At what biaxial strain in the (001) plane does IrRu (P4/mmm) reach a mean nearest-neighbour distance of 2.6900 Å, to within 0.0005 Å? Calculations with PBEsol in VASP can settle this. For this one, runs can be done at 0, +0.75, +1.5 and +2.25 % and nowhere in between.

At 0 % the result is 2.6837 Å. The value so far is too low. Since stretching a crystal usually moves its atoms apart, the next setting to try is +1.5 %, and that gives 2.6909 Å. Between 0 % and +1.5 % the value crosses the target, so +0.75 % is next. It comes out at 2.6886 Å. So the search finishes without a setting that works. The target 2.6900 Å lies between the values for the adjacent settings +0.75 % and +1.5 %, and neither is within tolerance. +1.5 % is the nearer of the two at 2.6909 Å. Drawing a straight line between them gives an estimate of about +1.21 %.